**Finding the biaxial strain in the (001) plane that gives Si2SnO6 (C2) a chosen in-plane stress**

The task is to find the biaxial strain in the (001) plane that brings the in-plane stress of Si2SnO6 (C2) to 0.5 GPa, within 0.1 GPa. Each run is an optB88-vdW calculation in CP2K 2026.2. Runs are available only at -1.5, -0.75, +0.75 and +1.5 %.

At +1.5 %, the first run yields 1.0 GPa. So far the value is too high. We know that more stretching needs more tensile stress. The search therefore moves to +0.75 %. The result is 0.5 GPa. The result is close enough to 0.5 GPa. The search is complete after two runs.